This entry searches for the strain along [111] under uniaxial stress at which Mn2CdHg (Heusler) has a Fermi velocity of 4.134 ×10⁵ m/s, within 0.004 ×10⁵ m/s. All runs use PBE in GPAW. Runs are available only at -2.4, -1.2, 0, +1.2 and +2.4 %.

The first run is at -1.2 %. It gives 4.078 ×10⁵ m/s. That is too low. One run does not show which way to go. A second run is made at -2.4 %. It gives 4.033 ×10⁵ m/s. A straight line through the last two runs reaches the target at about +0.3 %. The nearest setting available is 0 %. It gives 4.121 ×10⁵ m/s. That step was too small. The next run goes further, to +2.4 %. It gives 4.144 ×10⁵ m/s. A straight line through the two latest runs meets the target at about +1.4 %. At +1.2 %, the nearest setting, the run gives 4.134 ×10⁵ m/s. This meets the target of 4.134 ×10⁵ m/s. No further runs.